For Ti2AlN (P6_3/mmc), the share of Ti replaced by Pb was sought at which the lattice parameter c equalled 13.53 Å to within 0.02 Å. The lattice parameter c was calculated with MACE-MPA-0 using MACE 0.3.16. The calculations were restricted to 0, 2.78, 6.25 and 25 %, and no other settings were available.

At 25 %, the initial calculation yielded 15.33 Å.

Because the opening run sat at an extreme of the range and its result exceeded the target, the search continued from the one side left open. Setting 6.25 % was tried next and yielded 13.68 Å.

Since the last step had not gone far enough, the next run was made beyond it, at 0 %, yielding 13.53 Å.

This met the target of 13.53 Å within the tolerance, and no further runs were made.